Question: at which biaxial strain in the (0001) plane does the volume per atom of La2SO2 (P-3m1) reach 19.768 Å³, within 0.050 Å³? Calculations with PET-OMAD-S+D3(BJ) in UPET 0.3.1 answer it. Settings are limited to 0, +1.5, +3 and +4.5 %.

First run at +1.5 %: 19.364 Å³. Because stretching a crystal usually gives it more volume, a value that is too low points to +4.5 % as the next setting. It gives 19.960 Å³. The linear estimate from the last two runs is about +3.5 %, so the next run is at +3 %, the nearest setting: 19.743 Å³. With this result inside the tolerance, the search is complete.